**Matching a target band gap within crystals that contain fluorine**

Using revPBE+D3(BJ) in CP2K, we calculate the band gap of 8 crystals that contain fluorine one by one until one comes within 0.200 eV of 1.953 eV. The crystal structures had been relaxed with PBEsol before these calculations. Here are the candidates with their known mean atomic mass:

<table>
<tr><th>candidate</th><th>structure</th><th>mean atomic mass (u)</th></tr>
<tr><td>BaSr3HF7</td><td>Amm2</td><td>44.52</td></tr>
<tr><td>LiF</td><td>CsCl type</td><td>12.97</td></tr>
<tr><td>Sr3MgHF7</td><td>Amm2</td><td>35.10</td></tr>
<tr><td>Sr3ZnHF7</td><td>Amm2</td><td>38.52</td></tr>
<tr><td>LiAgF2</td><td>P4/mmm</td><td>38.20</td></tr>
<tr><td>AgF</td><td>CsCl type</td><td>63.43</td></tr>
<tr><td>KNaMgF4</td><td>I4mm</td><td>23.20</td></tr>
<tr><td>Sr3CaHF7</td><td>Amm2</td><td>36.41</td></tr>
</table>

To choose among the candidates, we lean on earlier results for crystals that contain fluorine. In those, a higher mean atomic mass mostly came with a smaller band gap. Our first calculation is for KNaMgF4. The result is 6.552 eV. The result is above the target, so we move to a higher mean atomic mass and try BaSr3HF7, at 44.52 u. It gives 5.101 eV. To bring the value down, we choose a crystal with a higher mean atomic mass, namely AgF (63.43 u). The result is 0.000 eV. We stopped here without a match. Going by the results so far and the rule we searched with, the crystal we want should have a mean atomic mass between 44.52 u and 63.43 u, but none of the untried candidates falls in that range. The closest we got was AgF, at 0.000 eV.